This search looks among 14 crystals that contain lithium for one with a minimum direct gap of 8.35 eV, within 0.20 eV. Candidates are calculated one by one with HSE06@PBE in GPAW. The crystal structures were relaxed beforehand with another method, PBEsol. The candidates and their known mean atomic masses are listed below.

| candidate | structure | mean atomic mass (u) |
|---|---|---|
| Li2BeSiO4 | Pc | 14.4 |
| BaLiSb | P-6m2 | 88.7 |
| LiYTe2 | R-3m | 87.8 |
| CsLiPb2Br6 | P4/mmm | 103.4 |
| NaLiLu2O4 | I-4m2 | 55.5 |
| LiSbSO | R3m | 44.2 |
| LiPO3 | R-3c | 17.2 |
| NaLiB2F8 | Amm2 | 17.0 |
| Li2Ag2I2O | I4/mmm | 71.3 |
| Li2HfWO6 | P4/m | 47.2 |
| RbLiTa2O6 | Fm-3m | 55.0 |
| Li3Ag3I5Br | P3m1 | 88.2 |
| LiGaS2 | Pmn2_1 | 35.2 |
| Li8HfO6 | R-3 | 22.0 |

We choose candidates using a trend in earlier results for crystals that contain lithium. In these, the minimum direct gap is mostly smaller when the mean atomic mass is higher.

First, Li8HfO6 is calculated. The result is 7.43 eV. The result is below the target. The next choice is Li2BeSiO4, with a lower mean atomic mass of 14.4 u. It gives 8.21 eV. This crystal is the one we looked for. The search ends here.